I looked for the biaxial strain in the (0001) plane at which the density of La3AgGeS7 (P6_3) reaches 4.97 g/cm³, within 0.01 g/cm³, by calculating it with r2SCAN in VASP 6.6.1. Only -2, -1, 0, +1 and +2 % can be used as settings.

The first run, at 0 %, gives 4.87 g/cm³. The value so far is too low. Since stretching a crystal usually lowers its density, I moved to -1 %, which gave 4.93 g/cm³. A straight line through the last two runs reaches the target at about -1.7 %. The nearest available setting is -2 %, which gives 4.97 g/cm³. The value is within the tolerance, so the search was complete after three runs.